Searching crystals that contain manganese for a target longitudinal speed of sound

Out of 9 crystals that contain manganese, we look for one with a longitudinal speed of sound of 6.100 km/s, within 0.100 km/s, and compute the longitudinal speed of sound one candidate at a time with PET-OMat-S in UPET 0.3.1.

Earlier calculations tell us the volume per atom of all the candidates. Let us write them down.

| candidate | volume per atom (Å³) |
|---|---|
| BaCaMn2O6 (P4/mmm) | 11.9 |
| MnF2 (P4_2/mnm) | 13.8 |
| MnAl4FeMo6 (I4mm) | 14.7 |
| Mn2PbSb (P-6m2) | 21.6 |
| Mn2NiPd (I4/mmm) | 13.7 |
| TaMnFe (Amm2) | 12.9 |
| MnPt (P4/mmm) | 15.0 |
| TiMnSi2 (P2_1) | 13.4 |
| Mg2MnB6 (C2/m) | 8.8 |

For crystals that contain manganese, earlier results tell us something useful: when the volume per atom is larger, the longitudinal speed of sound is mostly lower. So we let the volume per atom steer the search.

We try TiMnSi2 first and find 6.884 km/s. That is too high, so we pick a crystal with a larger volume per atom: MnAl4FeMo6, at 14.7 Å³, which gives 6.096 km/s. That is the one we want, so we stop the search after two runs.